Among 11 crystals of three elements, one with a transverse speed of sound of 3.51 km/s (within 0.05 km/s) is sought. Candidates are calculated one after the other with MACE-MPA-0 in MACE. Values of volume per atom known from earlier calculations are listed below for each candidate:

<table>
<tr><th>candidate</th><th>structure</th><th>volume per atom (Å³)</th></tr>
<tr><td>TiAlCu</td><td>Imma</td><td>14.73</td></tr>
<tr><td>ZrCrN2</td><td>R-3m</td><td>10.32</td></tr>
<tr><td>Al2CuPt</td><td>P2/m</td><td>14.28</td></tr>
<tr><td>ZrHfN</td><td>Pmn2_1</td><td>15.77</td></tr>
<tr><td>Si3Ge5C2</td><td>R3m</td><td>17.69</td></tr>
<tr><td>TiAl4W</td><td>Amm2</td><td>15.26</td></tr>
<tr><td>Ga3In5Pt4</td><td>P-43m</td><td>21.16</td></tr>
<tr><td>Lu2PN</td><td>P4/mmm</td><td>17.55</td></tr>
<tr><td>MgRuO3</td><td>Pnma</td><td>10.34</td></tr>
<tr><td>Zn2SnO4</td><td>spinel</td><td>11.97</td></tr>
<tr><td>Cr2AlCo</td><td>F-43m</td><td>11.90</td></tr>
</table>

Previous results on crystals of three elements were used as a guide. For these, a larger volume per atom has mostly been accompanied by a lower transverse speed of sound. Starting with Al2CuPt, a value of 2.44 km/s is found. This is too low, so a crystal with a smaller volume per atom is taken next: ZrCrN2, with a volume per atom of 10.32 Å³. It gives 3.89 km/s. From a straight line through the two most recent results, a volume per atom of about 11.36 Å³ is expected to meet the target. Cr2AlCo, with 11.90 Å³, is nearest among those left and yields 3.53 km/s. The result lies within tolerance, so this is the crystal being searched for.